Finding the pressure that gives NbAlO4 (P-4m2) a target lattice parameter c

For NbAlO4 (P-4m2), the pressure is sought at which the lattice parameter c comes to 4.9076 Å (within 0.0100 Å). Calculations with PET-OMAD-S in UPET were used for this. Apart from 0, 5, 10 and 20 GPa, no settings are accessible to the runs.

At 0 GPa, a value of 5.1361 Å is obtained.

The value so far is too high. Since pressure usually shortens the lattice parameters, the next run uses 10 GPa, which gives 5.0085 Å.

From a straight line through the two most recent results, the target should be met near 17.9 GPa. The run was made at 20 GPa, the nearest possible setting, giving 4.9116 Å.

The result is close enough to the target of 4.9076 Å, and three runs were needed in total.